Which of 10 crystals of space group R-3c that contain oxygen has a lattice parameter a of 5.341 Å, within 0.030 Å? We calculate the lattice parameter a one candidate at a time with HSE06 in VASP. We start from the mean atomic mass of each candidate, already available and shown below.

| candidate | mean atomic mass (u) |
|---|---|
| Al2O3 | 20 |
| SrHfO3 | 63 |
| SrZrO3 | 45 |
| Ga2O3 | 37 |
| LaGaO3 | 51 |
| LaAlO3 | 43 |
| LaScO3 | 46 |
| AlBiO3 | 57 |
| In2O3 | 56 |
| ScAlO3 | 24 |

For crystals of space group R-3c that contain oxygen, earlier results link a higher mean atomic mass to a larger lattice parameter a in most cases. Candidates are picked with this in mind.

The first result, for Ga2O3, is 4.989 Å.

This is too low, so the next candidate has a higher mean atomic mass: LaGaO3, with 51 u. It gives 5.532 Å.

The straight line through the last two results reaches the target at a mean atomic mass of about 46 u. Next is LaScO3, whose mean atomic mass of 46 u is nearest, and the result is 5.760 Å.

Against the rule of thumb, LaScO3 took the value further from the target. The mean atomic mass alone does not decide the outcome, and we go on. To bring the value down, the next candidate has a lower mean atomic mass. This is LaAlO3 at 43 u, giving 5.359 Å.

The result for LaAlO3, 5.359 Å, is close enough to 5.341 Å. That ends the search after four runs.